Calculations with HSE06 in VASP 6.6.1 determine the biaxial strain in its plane at which the electron affinity of GeP (single layer) comes to 3.57 eV, within 0.01 eV. The crystal structures were relaxed beforehand with LDA. Runs can be performed at 0, +0.75, +1.5 and +2.25 % and at no other setting.

The first run, at +2.25 %, gives 3.76 eV. The first run used an extreme setting and gave a value that is too high, which leaves settings on one side only. The next is +1.5 %, giving 3.69 eV. By a straight line through the last two results, the target lies at about +0.21 %. Run at the nearest setting, 0 %: 3.57 eV. This meets the target within the tolerance, and no further runs are needed.